The target is a density of 3.80 g/cm³ for SiGe (Pmm2), within 0.01 g/cm³, and the variable to adjust is the biaxial strain in the (001) plane. Each run was a calculation with Tersoff in LAMMPS. Only a fixed set of settings was available for the calculations, namely -1.5, 0, +1.5 and +3 %, so the answer has to be one of these.

The first run, at 0 %, gives 3.93 g/cm³. It is known that stretching a crystal usually lowers its density. As the result up to this point was too high, this pointed towards +1.5 %, which gave 3.86 g/cm³. The last two runs, joined by a straight line, point to about +2.8 %. At +3 %, the closest setting to that, the value is 3.80 g/cm³. The result is within the tolerance of the target, so the search finished after three runs.